This search looks for the thickness of a film with (111) faces that gives Li2Se (antifluorite) a band gap of 3.57 eV, within 0.02 eV. All runs use PBEsol+D3 in SIESTA 5.4.2. The available settings are 6.9, 10.3, 13.7 and 17.2 Å. No others can be run.

At 17.2 Å, the first calculation gives 3.26 eV.

An extreme setting was used for the first run. The value it gave was too low. The search can only move one way from there. 13.7 Å came next. It gave 3.35 eV.

The change was in the right direction. A further step to 10.3 Å gives 3.49 eV.

Not far enough yet. Going on to 6.9 Å gives 3.56 eV.

This is within the tolerance. The search ends here.